Finding the biaxial strain in the (100) plane that gives In2Ge2O7 (C2/m) a chosen band gap

Our task is to find the biaxial strain in the (100) plane for which the band gap of In2Ge2O7 (C2/m) comes to 3.928 eV, allowing a deviation of 0.010 eV. The calculations are done with HSE06 in VASP. The calculations can only be run at the following settings: -3.6, -2.4, -1.2 and 0 %.

To start, we try 0 %, which gives 3.901 eV. With the starting setting at one extreme and its result too low, the remaining options all lay in one direction. Following that direction, -2.4 % was run next and gave 4.008 eV.

The results at -2.4 % and 0 % bracket the target. A run at -1.2 %, between the two, gives 3.971 eV. The search ends without a setting that meets the target. The target of 3.928 eV lies between the results for -1.2 % and 0 %, which are neighbouring settings, but neither result is within the tolerance. The closer of the two is 0 %, with 3.901 eV. A straight line between the two results reaches the target at about -0.5 %.

Here are the same runs again as a table, in the order in which they were made.

```
strain (%)  band gap (eV)
0                   3.901
-2.4                4.008
-1.2                3.971
```